This section describes how I searched for the share of Cl replaced by Br at which the lattice parameter b of MnCdCl4 (single layer) equals 6.646 Å within 0.010 Å, with calculations at the PBEsol level in VASP 6.6.1. Only 0, 25, 50, 75 and 100 % can be used as settings.

Starting at 100 %, I obtain 6.757 Å. First run: an extreme setting, and the value is too high. There is nothing further out in that direction, so the search moves the other way. 50 % gives 6.640 Å. The value is within the tolerance, so the search was complete after two runs. An interpolation between the runs places exactly 6.646 Å at about 52.6 %.